Target: a mean nearest-neighbour distance of 2.1386 Å ± 0.0006 Å for Si5Ge4PbC2 (Cm). The setting varied is biaxial strain in the (001) plane, and each run is a PBEsol calculation in VASP. The available settings are limited to 0, +0.5, +1 and +1.5 %.

Starting at +1 %, the value obtained is 2.1430 Å. It is known that stretching a crystal usually moves its atoms apart. As the value at this point was too high, +0.5 % was chosen next and returned 2.1390 Å. That lies close enough to 2.1386 Å, and the search stops after two runs.